Task: among 12 crystals that contain germanium, find one with a density of 4.4 g/cm³ to within 0.4 g/cm³. Candidates are calculated one after another with PET-MAD-S 1.6 in UPET.

Here is the mean atomic mass for every candidate, known before the search:

```
candidate,mean atomic mass (u)
PdPt3Si3Ge (Pm),106.07
Si2GeSn (P-6m2),61.88
PtWGe2 (Heusler),131.05
PdPtGe (Amm2),124.71
Pd7Si2Ge2 (P3m1),86.03
GeSn3Te4 (R3m),117.39
Zr2SiGe (Pmn2_1),70.79
Na2In2GeS6 (Cc),49.15
Ti4ZnGeC2 (P-6m2),44.19
SiGeSn2 (C2/m),84.53
BaHgGeSe4 (Ama2),103.78
Ge5Pb3 (Cm),123.09
```

Earlier work on crystals that contain germanium suggests a rule of thumb: where the mean atomic mass is higher, the density is mostly higher too. We follow it here.

We started with Na2In2GeS6. Its density comes out at 3.2 g/cm³. That falls short. Trying a higher mean atomic mass with Si2GeSn (61.88 u) gives 4.2 g/cm³. So this crystal is the one the search was after. Done after two runs.